Selection of a crystal with a required volume per atom from crystals that contain cadmium

The question addressed here is which of 10 crystals that contain cadmium reaches a volume per atom of 32.7 Å³, with a tolerance of 0.7 Å³. It is answered by calculating the volume per atom with PET-OMAD-S in UPET, candidate by candidate.

The values of the mean atomic mass, known beforehand for all candidates, are given in the table below.

| candidate | mean atomic mass (u) |
|---|---|
| Ca3CdF8 (Pm-3m) | 32 |
| CdSnAs2 (I-42d) | 95 |
| Cd2TeSe (C2) | 108 |
| Ti2CdSi (Pmmm) | 59 |
| Mg2Zn2CdO5 (R3m) | 37 |
| BeCd2HgSe4 (Pm) | 94 |
| AlCd2AgSe4 (I-42m) | 84 |
| Cd6Te3Se2S (Cm) | 104 |
| ZnCdHgTe3 (Imm2) | 127 |
| Ba2Li2Cd3Sn3 (Cm) | 98 |

In earlier results for crystals that contain cadmium, those with a higher mean atomic mass have, for the most part, a larger volume per atom. The selection of candidates takes this into account. BeCd2HgSe4 is taken as the starting candidate, and its volume per atom is found to be 25.0 Å³. This lies below the target. With its higher mean atomic mass of 127 u, ZnCdHgTe3 is calculated next and gives 32.2 Å³. This crystal therefore meets the target of 32.7 Å³ within the tolerance and is the one sought.